Searching crystals of space group P1 for a target minimum direct gap

The task is to find a crystal with a minimum direct gap of 1.30 eV, within 0.20 eV, among 11 crystals of space group P1. Calculations run one by one with PBEsol in Quantum ESPRESSO 7.5. Earlier calculations give the volume per atom for every candidate. These values are listed here.

| candidate | volume per atom (Å³) |
|---|---|
| TeSe5 | 25.20 |
| Si2GeN4 | 11.14 |
| HfSiCO6 | 11.79 |
| Li4H4SeSO10 | 10.76 |
| PtSi3P2 | 16.90 |
| BPO4 | 10.06 |
| Si3Ge5SnPb | 24.23 |
| Mg4Si2GeSnN8 | 11.69 |
| SnO2 | 26.83 |
| Ga3In2AsN4 | 14.72 |
| GeSnSeS3 | 26.27 |

Earlier results for crystals of space group P1 show a trend. Those with a larger volume per atom mostly have a smaller minimum direct gap. This guides the choice of the next candidate.

First: HfSiCO6. Result: 4.74 eV. The result is above the target. Si3Ge5SnPb has a larger volume per atom (24.23 Å³) and is tried next. It gives 0.21 eV. That is too low. Next comes a crystal with a smaller volume per atom: PtSi3P2, at 16.90 Å³. It gives 1.17 eV. This is the crystal that was looked for. The search ends here.